We determine at what biaxial strain in the (0001) plane the band gap of MgZnSeS (P3m1) comes to 2.62 eV within a tolerance of 0.01 eV. The calculations are carried out with HSE06@PBE in GPAW. Before these calculations, the crystal structures had been relaxed with PBE. The setup permits computations at -1.5, 0, +1.5 and +3 %, and no further settings are included in the series.

A first calculation at 0 % gives a value of 2.60 eV. Because the value is too low and the direction of the change is not yet known, a second calculation is carried out at +3 %, giving 2.48 eV. The direction of the last step proved wrong, so a run on the other side, at −1.5 %, follows. It gives 2.62 eV. With this value inside the tolerance, the search is complete after three runs.

Below, the runs are listed one by one in the order in which they were made.

```
strain (%)  band gap (eV)
0                    2.60
3                    2.48
−1.5                 2.62
```